This section follows a search through 11 crystals that contain magnesium for an effective hole mass of 0.67 mₑ, with a tolerance of 0.05 mₑ, where each candidate was calculated in turn with r2SCAN in VASP. Previous calculations supply the band gap for all candidates, listed in the table that follows.

| candidate | structure | band gap (eV) |
|---|---|---|
| SrMg2N2 | P-3m1 | 2.4 |
| Mg2TiSiO6 | R3 | 3.9 |
| Mg2HgSe2S | Cmc2_1 | 2.0 |
| Mg6ZnO7 | I4/mmm | 3.6 |
| CsMgSb | P4/nmm | 1.2 |
| Mg3ZnSe4 | R-3m | 1.4 |
| LaMgScO4 | P4/nmm | 2.6 |
| MgAg2SiTe4 | I-4 | 1.3 |
| Mg5TeSe3S | Cm | 2.2 |
| Mg2ZnCd3S6 | P2/m | 0.8 |
| Mg3Se2S | Cmc2_1 | 3.6 |

Since earlier results for crystals that contain magnesium mostly pair a larger band gap with a larger effective hole mass, candidates were chosen with this in mind.

Starting with Mg2TiSiO6, the calculation yields 1.62 mₑ.

The value is too high, which points to a crystal with a smaller band gap, and Mg2HgSe2S, whose band gap is 2.0 eV, yields 0.51 mₑ.

The two most recent results, joined by a straight line, point to a band gap near 2.3 eV, and Mg5TeSe3S, with 2.2 eV the closest of those left, gives 0.71 mₑ.

That matches 0.67 mₑ within the tolerance, so this crystal is the one being looked for.